Using r2SCAN+rVV10 in VASP 6.6.1, we look for the biaxial strain in the (0001) plane that brings the density of Sb2Te3 (R-3m) to 6.50 g/cm³, allowing a tolerance of 0.02 g/cm³. No settings other than -3, -1.5, 0, +1.5 and +3 % were considered in the runs.

A first calculation at 0 % gives a value of 6.31 g/cm³. The current value is too low, and the physics offers a clear guide here: stretching a crystal usually lowers its density. Following this, the search turns to −1.5 %, where the value is 6.40 g/cm³. A straight line through the last two runs reaches the target at about −3.2 %. The nearest available setting is −3 %, which gives 6.49 g/cm³. The value falls within the tolerance, and the search stops here, having used three runs.

Taken together, the runs described above are shown in the table that follows, in the order they were completed.

```
strain (%)  density (g/cm³)
0                      6.31
−1.5                   6.40
−3                     6.49
```